This search covers 9 crystals of space group C2/c. It looks for a band gap of 1.84 eV, within 0.10 eV. Each run is a PBEsol calculation in Quantum ESPRESSO for a single candidate. The geometries come from a prior relaxation with PBE.

The mean atomic mass is available for all candidates. The table shows it.

| candidate | mean atomic mass (u) |
|---|---|
| SiO2 | 20 |
| Ca3Al2N4 | 26 |
| Zr3HfO8 | 48 |
| Ca3In2N4 | 45 |
| Hg2As3I | 125 |
| AuAsO4 | 56 |
| MgRuO3 | 35 |
| Ca3Sc2N4 | 30 |
| InAuO3 | 72 |

The choice of candidates relies on earlier results for crystals of space group C2/c. There, the band gap mostly falls as the mean atomic mass rises. Those with a higher mean atomic mass mostly have a smaller band gap. InAuO3 is calculated first. It gives 1.10 eV. The result falls short. The search moves to a lower mean atomic mass. The candidate is AuAsO4, at 56 u. The result is 1.78 eV. Its value meets the target of 1.84 eV within the tolerance. The search stops with this crystal.